At which pressure does the lattice parameter c of LaScO3 (P3m1) reach 5.7695 Å, within 0.0200 Å? We answer this with calculations using r2SCAN in VASP. The runs are limited to 0, 4, 8 and 16 GPa.

The first setting tried is 0 GPa. It yields 5.8654 Å.
Our value is too high. It is known that pressure usually shortens the lattice parameters. This points to 4 GPa as the next setting. With 4 GPa, the value is 5.7583 Å.
This result matches 5.7695 Å within the tolerance. So the search is complete.